# Crystals that contain aluminium: screening by bulk modulus

Goal: which of 11 crystals that contain aluminium has a bulk modulus of 74 GPa, within 3 GPa? Bulk modulus calculated one candidate at a time, with MACE-MPA-0 in MACE 0.3.16. The table lists the volume per atom for each candidate. These values come from earlier calculations.

```json
[
  {"candidate": "Al4NiRu (R-3m)", "volume per atom (Å³)": 16.20},
  {"candidate": "Al4Ga2InAs6P (Cm)", "volume per atom (Å³)": 23.85},
  {"candidate": "Al3Co (Imm2)", "volume per atom (Å³)": 13.77},
  {"candidate": "Mn4AlGaC2 (P-6m2)", "volume per atom (Å³)": 10.91},
  {"candidate": "ScAl2InS6 (R3)", "volume per atom (Å³)": 19.64},
  {"candidate": "Al2AsPO8 (I-4)", "volume per atom (Å³)": 16.90},
  {"candidate": "Sc3AlGa4O12 (P1)", "volume per atom (Å³)": 11.68},
  {"candidate": "YScAl2O6 (P2_1/c)", "volume per atom (Å³)": 11.53},
  {"candidate": "Al4SbAsP2 (R3m)", "volume per atom (Å³)": 23.20},
  {"candidate": "AlCoCuRh (F-43m)", "volume per atom (Å³)": 12.64},
  {"candidate": "YbLuAl2O6 (P-3m1)", "volume per atom (Å³)": 11.65}
]
```

Earlier results on crystals that contain aluminium: as the volume per atom rises, the bulk modulus mostly falls. A larger volume per atom usually means a lower bulk modulus. This guides which candidate to try.

1. Run 1 is YScAl2O6. Its bulk modulus comes out at 112 GPa.
2. The value is too high. With a larger volume per atom of 16.20 Å³, Al4NiRu is next and gives 110 GPa.
3. Too high. Next comes ScAl2InS6, whose volume per atom is larger at 19.64 Å³. Its result is 86 GPa.
4. Over target, so larger volume per atom next. Candidate Al4SbAsP2, volume per atom 23.20 Å³. Result: 79 GPa.
5. The value is too high. With a larger volume per atom of 23.85 Å³, Al4Ga2InAs6P is next and gives 74 GPa.

So this crystal meets the target of 74 GPa. Search finished after five runs.